## Selecting from crystals that contain arsenic by band gap

This example searches 11 crystals that contain arsenic for a band gap of 1.290 eV, within 0.070 eV. Using GPAW with PBE0@PBE, we calculate the candidates one by one. The crystal structures were relaxed beforehand with PBEsol, a different method from the one used for these values.

For each candidate we already know the mean atomic mass, as the following table shows.

```
candidate  structure  mean atomic mass (u)
Ba3SbAs        Pm-3m                   122
Ga4As3P           Pc                    67
Ca4AsPO         I4mm                    40
TaAsO4        Pmn2_1                    53
Ca3AsI3        Pm-3m                    82
AlAsO4        P3_121                    28
Ca3AsCl3       Pm-3m                    43
Ga4As3P        I-42m                    67
Ca3AsBr3       Pm-3m                    62
Al2GaAs2P       P3m1                    51
Ca3AsF3        Pm-3m                    36
```

Earlier results for crystals that contain arsenic show that those with a higher mean atomic mass mostly have a smaller band gap, and this guides the choice of candidates.

1. We begin with Ca3AsF3. Its band gap comes out as 3.978 eV.
2. This is above the target. A higher mean atomic mass should help. Ga4As3P (Pc) has a mean atomic mass of 67 u, and its result is 2.316 eV.
3. Joining the last two results with a straight line points to a mean atomic mass near 86 u. The closest remaining candidate is Ca3AsI3, at 82 u, which yields 2.859 eV.
4. With Ca3AsI3, the value moved away from the target rather than towards it. The mean atomic mass alone does not decide the outcome, so the search goes on. Since the result exceeds the target, the next candidate has a higher mean atomic mass. This is Ba3SbAs (122 u), which gives 1.264 eV.

This matches the target within the tolerance, so this crystal is the one we were looking for.